We searched for the pressure at which RbGeI3 (cubic perovskite) had a change in volume per atom of -9.49 %, allowing a deviation of 0.30 %. All runs used CHGNet 0.3.0 in the chgnet package. We could only run calculations at 0.5, 1, 1.5 and 2 GPa, so we limited the search to these settings.

We started at 1 GPa and got -4.37 %. We were above the target and did not yet know the direction, so we tested 0.5 GPa. The result was -2.74 %.

The change went against us, so we tried 1.5 GPa on the opposite side. It gave -6.98 %. A straight line through the last two runs reached the target at about 2.09 GPa. The nearest setting available was 2 GPa, which gave -9.30 %. Since this was close enough to the target of -9.49 %, no further runs were needed.